At what pressure does the density of CoNi3Si8 (Pmmm) come to 5.13 g/cm³, within 0.02 g/cm³? I answered this with PET-OMat-S calculations in UPET. It should be said that runs could only be carried out at 0, 5, 10 and 15 GPa, and no intermediate settings were considered.

Starting at 0 GPa gives a value of 4.86 g/cm³.

It is known that pressure raises the density. As the result up to this point was too low, this pointed towards 5 GPa, which gave 5.02 g/cm³.

A linear estimate from the last two runs puts the target at roughly 8.4 GPa, so the next run was at 10 GPa, the closest setting available. It gives 5.14 g/cm³.

The result is within the tolerance of the target, so the search finished after three runs.

The table below lists all of the runs described above, in the order in which they were carried out.

| pressure (GPa) | density (g/cm³) |
|---|---|
| 0 | 4.86 |
| 5 | 5.02 |
| 10 | 5.14 |